### Screening crystals that contain aluminium by band gap

Which of 13 crystals that contain aluminium has a band gap of 1.055 eV, within 0.100 eV? We calculated the band gap one candidate at a time with PBE+D3(BJ) in SIESTA. The crystal structures had been relaxed beforehand with PBEsol. For each candidate the mean atomic mass was known beforehand, as the table shows.

| candidate | structure | mean atomic mass (u) |
|---|---|---|
| Al8Sb4AsP3 | R3m | 54 |
| Al2O3 | C2/m | 20 |
| GaAlN2 | P4/mmm | 31 |
| Al2InN3 | Cmc2_1 | 35 |
| La2AlGaO6 | P4/mbm | 47 |
| AlGa2As3 | Imm2 | 65 |
| AlGaInAs3 | Fdd2 | 73 |
| La2AlGaO6 | P4/mcc | 47 |
| Al4AsP3 | Cm | 34 |
| AlBN2 | R3m | 16 |
| Al2GaAs3 | I-4m2 | 58 |
| GaAlN2 | P3m1 | 31 |
| Al4Sb2AsP | R3m | 57 |

Earlier results for crystals that contain aluminium show that those with a higher mean atomic mass mostly have a smaller band gap, which guides the choice among these candidates.

1. Starting with AlGaInAs3, we obtain 0.705 eV.
2. The result is under the target, so the next choice was AlGa2As3, with its lower mean atomic mass of 65 u. It gives 1.026 eV.

That is close enough to the target, 1.055 eV, and the search ends with this crystal after two runs.